# Mean nearest-neighbour distance of Sc4InN5 (I4/mmm) as a function of strain along [110] under uniaxial stress

At which strain along [110] under uniaxial stress does the mean nearest-neighbour distance of Sc4InN5 (I4/mmm) come to 2.2158 Å, within 0.0006 Å? The question is addressed by calculations with PET-OMat-S+D3(BJ), carried out in UPET. Because the runs were restricted to 0, +1, +2 and +3 %, intermediate settings are not considered here.

A first calculation is made at 0 % and gives 2.2238 Å. Because the opening run at the extreme end of the range already produced a value above the target, the search could move in one direction only. At +1 % the result was 2.2196 Å. According to a linear estimate from the last two runs, the target lies at about +1.9 %. A run at the nearest available setting, +2 %, gives 2.2156 Å. In total three runs were needed, as this result falls within the tolerance.